Finding the share of Ga replaced by Al at which Ga4Sb3P (P-43m) reaches the wanted lattice parameter a

Goal: the share of Ga replaced by Al at which the lattice parameter a of Ga4Sb3P (P-43m) reaches 5.973 Å, within 0.002 Å. Calculations with r2SCAN in VASP answer this. The available settings are limited to 0, 25, 50, 75 and 100 %.

The first run, at 0 %, gives 5.963 Å. Result of the first run: too low, at the end of the range of settings. The search therefore continues on the one remaining side, with 25 %, which gives 5.973 Å. This is close enough to the target, and the search ends after two runs.